Electron affinity of films that contain indium: selection of a candidate

This section searches 10 films that contain indium for an electron affinity of 3.917 eV, with a tolerance of 0.020 eV. The electron affinity of each candidate is computed in turn with CP2K at the LDA level. The calculations used crystal structures relaxed with PBEsol. For each candidate, the band gap is already known from earlier calculations and is shown in the table.

| candidate | crystal structure | film | band gap (eV) |
|---|---|---|---|
| InCuTe2(110) | I-42d | 4.4 Å | 0.921 |
| AlInCu2O4(10-10) | P-3m1 | 13.3 Å | 0.328 |
| InCu3O2(0001) | R-3m | 6.5 Å | 0.960 |
| Sc3AlInN5(110) | I4mm | 4.4 Å | 0.680 |
| InTlTe2(101) | I4/mcm | 8.1 Å | 0.752 |
| AlGa2In2As5(11-20) | R3m | 8.3 Å | 1.029 |
| In3AsP2(11-20) | P3m1 | 4.2 Å | 1.625 |
| AlGa2InSb4(11-20) | P3m1 | 8.8 Å | 0.940 |
| Al2In2As3P(010) | Cm | 10.3 Å | 0.842 |
| In3SbP2(100) | I-4m2 | 8.6 Å | 0.623 |

Earlier results for films that contain indium show that those with a larger band gap mostly have a smaller electron affinity. This was used to guide the choice.

The first calculation is for In3SbP2(100) and gives 4.249 eV. The value is above the target, and InCu3O2(0001), with a larger band gap of 0.960 eV, is tried next. It gives 4.194 eV. The result is too high, so a crystal with a larger band gap is chosen next: AlGa2In2As5(11-20), with 1.029 eV. It gives 4.063 eV. The value exceeds the target. Next is In3AsP2(11-20), whose band gap is larger, at 1.625 eV. The result is 3.810 eV. Based on the results and the rule used to guide the search, the crystal sought should have a band gap between 1.029 eV and 1.625 eV. None of the remaining candidates falls within these limits, so the search was stopped. The nearest value came from In3AsP2(11-20) (3.810 eV).